## How strain along [100] under uniaxial stress controls the uniaxial stress of Si2GeN4 (P2_1/m)

The task: find the strain along [100] under uniaxial stress at which the uniaxial stress of Si2GeN4 (P2_1/m) comes to −2.47 GPa, within 0.50 GPa. The runs use LDA in VASP. Each run must use one of the listed settings. These are -2, -1, +1 and +2 %.

At +1 %, the first run gives 2.67 GPa. Here the result is too high. It is known that more stretching needs more tensile stress. Following this, we try −2 %. It yields −5.10 GPa. By a straight line through the last two points, the target lies at about −1.0 %. The run at −1 %, the nearest setting, gives −2.58 GPa. It meets the tolerance. In total the search took three runs.